Which of 10 crystals of space group R-3m that contain fluorine has an elastic constant C13 of 38 GPa, within 2 GPa? To answer this, I calculated the elastic constant C13 of one candidate after another with SevenNet-0 in SevenNet. The volume per atom of each candidate is known from earlier calculations and is listed below.

| candidate | volume per atom (Å³) |
|---|---|
| BaPbI2F2 | 33.6 |
| CuSbF4 | 13.8 |
| BaPbBr2F2 | 29.4 |
| BaCaF4 | 17.4 |
| NaInF4 | 13.4 |
| NaBiF4 | 15.6 |
| InCuF4 | 12.8 |
| AgSbF4 | 15.7 |
| ScCuF4 | 12.5 |
| CdSnF4 | 15.2 |

Earlier results for crystals of space group R-3m that contain fluorine show that those with a larger volume per atom mostly have a lower elastic constant C13. I used this to guide the choice of the next candidate.

The first candidate is InCuF4, whose elastic constant C13 comes out as 71 GPa. The value is above the target. Moving to a larger volume per atom, I calculated BaCaF4, whose volume per atom is 17.4 Å³, and found 45 GPa. Since the result exceeds the target, the next candidate has a larger volume per atom. I took BaPbBr2F2 (29.4 Å³) and obtained 22 GPa. I stopped the search at this point. The results and the search rule put the wanted volume per atom between 17.4 Å³ and 29.4 Å³, but no untried candidate lies in this interval. Of the crystals I computed, BaCaF4 came closest, at 45 GPa.